# A survey of crystals that contain cadmium for a chosen maximum zone-centre phonon frequency without LO shift

Which of 9 crystals that contain cadmium has a maximum zone-centre phonon frequency without LO shift of 609 cm⁻¹, within 20 cm⁻¹? The maximum zone-centre phonon frequency without LO shift is determined for one candidate at a time with UPET using PET-OMat-S. The bulk modulus of each candidate is known from earlier calculations and is listed in the following table.

| candidate | bulk modulus (GPa) |
|---|---|
| ScCd2 (I4_1/amd) | 57.95 |
| Mg3CdO4 (P3m1) | 105.53 |
| Cd2HgSeS2 (Imm2) | 48.76 |
| MnZn3Cd2O6 (P3m1) | 106.43 |
| CrCdF4 (I4/mcm) | 84.26 |
| CdSnAs2 (I-42d) | 42.32 |
| CdRhGe3 (I4mm) | 78.17 |
| Mg3Cd3Te5Se (Cm) | 35.92 |
| CdGeAsN (P3m1) | 65.79 |

Earlier results for crystals that contain cadmium show that those with a higher bulk modulus mostly have a higher maximum zone-centre phonon frequency without LO shift, and this trend guided the choice of candidates.

ScCd2 is taken as the first candidate and yields 197 cm⁻¹. Too low a result leads next to Mg3CdO4, whose bulk modulus of 105.53 GPa is higher, and the calculation gives 614 cm⁻¹. The crystal thus satisfies the requirement, and the search concluded after two runs.